Among 14 crystals of four elements, a crystal with a volume per atom of 23.608 Å³, within 0.300 Å³, is sought. Candidates are calculated one after the other with PBE+D3(BJ) in VASP. Each candidate is listed below with its mean atomic mass, which was known beforehand.

| candidate | structure | mean atomic mass (u) |
|---|---|---|
| Ga4In4Se5S3 | P3m1 | 77 |
| V2Mo2TeS7 | P3m1 | 54 |
| VSbP2Br2 | P-6m2 | 66 |
| Nb3MoSe3S5 | Pm | 64 |
| VW2MoSe8 | P-6m2 | 96 |
| MoSnTeSe3 | P3m1 | 97 |
| Lu2Bi2AsCl | P3m1 | 146 |
| Ga8Te3Se3S2 | P3m1 | 78 |
| ZrHfSeS3 | Pm | 74 |
| HfGeSeS3 | P3m1 | 71 |
| ZrPtSn2Se8 | P2/m | 96 |
| CuSbBr2F2 | P4mm | 64 |
| Sc2HgTe2S2 | R3m | 87 |
| GaPSe2S2 | P2/m | 54 |

Earlier results for crystals of four elements show that those with a higher mean atomic mass mostly have a larger volume per atom. This trend is used to guide the choice of candidates.

A first calculation was made for Nb3MoSe3S5, giving 19.229 Å³.

To bring the result up, a candidate with a higher mean atomic mass is needed. The next calculation is for VW2MoSe8, with a mean atomic mass of 96 u, and gives 19.679 Å³.

The value is too low. The search moves to a higher mean atomic mass. For Lu2Bi2AsCl, with 146 u, the result is 27.401 Å³.

Since the result was too high, MoSnTeSe3 was chosen next for its lower mean atomic mass of 97 u. A value of 23.500 Å³ was obtained.

Since this crystal meets the target, it is taken as the result of the search, which required four runs.